Target Fermi velocity in crystals of space group P-6m2 that contain phosphorus

The task is to find, among 8 crystals of space group P-6m2 that contain phosphorus, one with a Fermi velocity of 6.5 ×10⁵ m/s, within 0.1 ×10⁵ m/s. Candidates are calculated one by one with rev-vdW-DF2 in VASP 6.6.1. The following table gives the mean atomic mass, known in advance, for all candidates:

```
candidate,mean atomic mass (u)
RuBPN,39.2
In2PN,68.7
BeSiP2,24.8
AlP,29.0
TiBPN,25.9
FeBPN,27.9
InBP2,46.9
HgSnPN,91.1
```

Earlier work on crystals of space group P-6m2 that contain phosphorus links mean atomic mass to Fermi velocity. A higher mean atomic mass mostly comes with a lower Fermi velocity. The choice of candidates follows this.

We start with RuBPN, which gives 3.1 ×10⁵ m/s.

Too low. Next comes BeSiP2, whose mean atomic mass is lower at 24.8 u. Its result is 6.5 ×10⁵ m/s.

This crystal is the one we were looking for. The search ends after two runs.